For 11 crystals of the NiAs type, the lattice parameter a is computed candidate by candidate with PBE in VASP until one reaches 4.48 Å within 0.05 Å. Prior values of mean atomic mass for every candidate are given in the table below.

| candidate | mean atomic mass (u) |
|---|---|
| FeN | 34.9 |
| MoSb | 108.9 |
| LaY | 113.9 |
| NaCl | 29.2 |
| TiAs | 61.4 |
| TaC | 96.5 |
| MnBi | 132.0 |
| AuHg | 198.8 |
| TaP | 106.0 |
| NiBi | 133.8 |
| FeS | 44.0 |

Earlier results for crystals of the NiAs type show that a higher mean atomic mass mostly accompanies a larger lattice parameter a. This trend guides the choice of candidates. The first calculation, for LaY, yields 3.68 Å. The value falls short of the target. AuHg, whose mean atomic mass is higher at 198.8 u, is calculated next. It gives 4.49 Å. As this result lies within tolerance of the target value, this crystal is the one sought.